Which of the crystals that contain iron has the wanted net spin moment per atom

The question is which of 13 crystals that contain iron reaches a net spin moment per atom of 1.40 μB, to within 0.06 μB. Each candidate is calculated separately with PBEsol, using GPAW. Each candidate's density of states near the Fermi level is known from earlier calculations. The values are:

| candidate | DOS within 0.2 eV of the Fermi level (states/eV per atom) |
|---|---|
| TiFe3O6 (R3) | 0.55 |
| GaFe2Au (P4/mmm) | 0.74 |
| Fe2Co5Ni (P4/mmm) | 1.11 |
| La2FeO4 (I4/mmm) | 0.33 |
| MnFe2Ni5 (Cmmm) | 0.93 |
| Fe2CoPd (Cmcm) | 0.74 |
| Ga2Fe6C (P4/mmm) | 0.73 |
| VFeO4 (Cmmm) | 0.69 |
| Ga2Fe4Co (R-3m) | 0.81 |
| FeCo5 (Cm) | 0.94 |
| Mn3Fe3Sn2 (P4mm) | 0.67 |
| MnFe5 (P-3m1) | 1.06 |
| MnFeNi5Pt (P4/mmm) | 0.80 |

To decide which candidate to try, we use what is known about crystals that contain iron. Earlier results show that those with a higher density of states near the Fermi level mostly have a larger net spin moment per atom. We start with MnFeNi5Pt, which gives 1.22 μB. To raise the result, we choose a higher density of states near the Fermi level. The candidate MnFe2Ni5 (0.93 states/eV per atom) gives 1.38 μB. The result lies within the tolerance around the target, which makes this crystal the answer to the search.